## A target volume per atom among crystals of two elements

Here the search runs over 10 crystals of two elements. The aim is a volume per atom of 22.46 Å³, within 0.40 Å³, and each candidate is calculated separately with RPBE+D3 in VASP 6.6.1. What we know in advance is the mean atomic mass of each candidate, shown in the table below.

| candidate | mean atomic mass (u) |
|---|---|
| SnO2 (rutile) | 50 |
| TaS2 (P6_3/mmc) | 82 |
| TaSe2 (CdI2 type) | 113 |
| LiH (CsCl type) | 4 |
| Eu2O3 (P-3m1) | 70 |
| MgO2 (Pa-3) | 19 |
| ScF3 (ReO3 type) | 25 |
| HfO2 (P4_2/mnm) | 70 |
| ZnS (wurtzite) | 49 |
| Al2O3 (R-3) | 20 |

The choice is guided by what earlier results show for crystals of two elements: a higher mean atomic mass usually comes with a larger volume per atom.

1. Starting with ScF3, we find a volume per atom of 17.09 Å³.
2. The result lies below the target. We therefore turn to a crystal with a higher mean atomic mass, namely Eu2O3 (70 u), and obtain 14.84 Å³.
3. Contrary to the rule of thumb, Eu2O3 lies further from the target. Evidently the mean atomic mass is not the whole story, and we continue. To bring the value up, we move to a higher mean atomic mass and take TaSe2, at 113 u. The calculation gives 22.37 Å³.

The result meets the target of 22.46 Å³ within the tolerance, and this crystal is the one sought.